I want to know at which strain along [010] under uniaxial stress the minimum optical phonon frequency of ZnSiO3 (C2/m) reaches 110.3 cm⁻¹, within 0.5 cm⁻¹. I answer this with PET-MAD-S 1.6+D3(BJ) calculations in UPET. The available runs cover 0, +1, +2 and +3 % and nothing in between.

Starting at 0 %, I obtain 111.7 cm⁻¹. My first run used a setting at one end of the available range, and the value came out too high. That left only the settings on one side. I ran +1 % next, and it gave 110.4 cm⁻¹. That meets the target: at +1 % the value is 110.4 cm⁻¹, reached after two runs.